Longitudinal speed of sound of crystals that contain sulfur: selection of a candidate

This section searches 11 crystals that contain sulfur for a longitudinal speed of sound of 6.06 km/s, with a tolerance of 0.07 km/s. The longitudinal speed of sound of each candidate is computed in turn with SevenNet at the SevenNet-l3i5+D3(BJ) level. Known values of mean atomic mass for each candidate are given in the table.

```json
[
  {"candidate": "Li2Ga2SeS3", "structure": "C2", "mean atomic mass (u)": 41.06},
  {"candidate": "MgCd2HgS4", "structure": "Cm", "mean atomic mass (u)": 72.24},
  {"candidate": "AlGaAg2S4", "structure": "I-4", "mean atomic mass (u)": 55.09},
  {"candidate": "Cs2CdS2O6", "structure": "R-3m", "mean atomic mass (u)": 48.94},
  {"candidate": "Hg3Sb2S2Cl8", "structure": "C2/m", "mean atomic mass (u)": 79.53},
  {"candidate": "Al6Cd4SO12", "structure": "I-43m", "mean atomic mass (u)": 36.33},
  {"candidate": "LiGaSeS", "structure": "I2_12_12_1", "mean atomic mass (u)": 46.92},
  {"candidate": "LiBiSCl2", "structure": "Cmcm", "mean atomic mass (u)": 63.78},
  {"candidate": "AlInS3", "structure": "Cm", "mean atomic mass (u)": 47.60},
  {"candidate": "Na3LiS4", "structure": "P-3m1", "mean atomic mass (u)": 25.52},
  {"candidate": "RbHf2AlS5O", "structure": "Amm2", "mean atomic mass (u)": 64.57}
]
```

The choice was guided by earlier results for crystals that contain sulfur, in which a higher mean atomic mass mostly comes with a lower longitudinal speed of sound. The search begins with Hg3Sb2S2Cl8, which gives 2.77 km/s. The result is too low, so a crystal with a lower mean atomic mass is chosen next: Al6Cd4SO12, with 36.33 u. It gives 6.03 km/s. Since the result agrees with 6.06 km/s, this crystal is the one that was looked for.